At what pressure does the mean nearest-neighbour distance of Ge7Sn (Cm) come to 2.509 Å? A result within 0.002 Å is accepted, and each run is made with PBE in GPAW. Calculations can be carried out at the following settings only: 0, 0.5, 1 and 2 GPa.

First, the calculation is carried out at 0.5 GPa. The result is 2.506 Å.

It is known that pressure usually brings the atoms closer together. With the current value too low, the setting is therefore moved to 0 GPa, and 2.514 Å is obtained.

The target of 2.509 Å cannot be met with the available settings. It falls between the results for the adjacent settings 0 GPa and 0.5 GPa, neither of which is close enough. The setting 0.5 GPa is the nearest, with 2.506 Å. By straight-line interpolation, the target would be reached at about 0.31 GPa.